Target shear modulus of Si (diamond) via control of share of Si replaced by Ge

Target: shear modulus of Si (diamond) equal to 57.6 GPa, tolerance 0.6 GPa. Variable: share of Si replaced by Ge. Method: PBE. Program: Quantum ESPRESSO 7.5. Runs are available only at the following settings: 0, 25, 50, 75 and 100 %.

First run: setting 50 %, result 56.3 GPa. This is below the target. One run does not show in which direction to move, so a second run is made at 0 %. It gives 62.5 GPa. With the target between the values at 0 % and 50 %, the setting 25 % is tried. It gives 59.3 GPa. The search ends without a setting that satisfies the tolerance. Adjacent settings 25 % and 50 % bracket the target of 57.6 GPa, but both miss it by more than the tolerance. 50 % comes closest, with 56.3 GPa. By linear interpolation, the target would be reached at about 39 %.